Screening crystals that contain carbon by effective hole mass

Among 8 crystals that contain carbon, we look for an effective hole mass of 0.247 mₑ within 0.020 mₑ, running TPSS calculations in Quantum ESPRESSO for one candidate at a time. All structures have already been relaxed with r2SCAN, and we use them as they are. Earlier calculations provide the minimum direct gap of each candidate, listed below.

| candidate | structure | minimum direct gap (eV) |
|---|---|---|
| ZrSiC2 | P6_3mc | 0.745 |
| HfSiC2 | P6_3mc | 1.149 |
| Be2C | antifluorite | 4.588 |
| CaAl2C2 | P-3m1 | 1.884 |
| TiSiC2 | P3m1 | 1.087 |
| MgCN2 | R-3m | 4.894 |
| BeAl2C2 | P-3m1 | 2.984 |
| CaCN2 | R-3m | 4.596 |

Among crystals that contain carbon, a larger minimum direct gap mostly goes with a larger effective hole mass, according to earlier results. The search uses this to pick candidates.

First we calculate MgCN2 and obtain 1.186 mₑ. The result is too high, so we move to a crystal with a smaller minimum direct gap: ZrSiC2, with 0.745 eV. It gives 0.244 mₑ. The result identifies this crystal as the one sought, which completes the search.